# Finding the share of Na replaced by Li that gives NaI (rock salt) a chosen band gap

Let's find the share of Na replaced by Li at which the band gap of NaI (rock salt) hits 4.620 eV, within 0.030 eV. We use GPAW with HSE06@PBE for each run. One thing to keep in mind is that the structures were relaxed with PBEsol before these calculations were done. Keep in mind that runs are possible only at 0, 25, 75 and 100 %, and at no other setting.

A first run at 100 % gives 5.250 eV.

Since the first run sat at one end of the range and its value was already too high, there is only one direction left to go. So we move to 75 %, which gives 5.096 eV.

That step went the right way but not far enough, so we go on to 25 %. It gives 4.722 eV.

A straight line through the last two runs reaches the target at about 11 %. The nearest setting we can use is 0 %, and it gives 4.637 eV.

That is within the tolerance, and the search stops after four runs.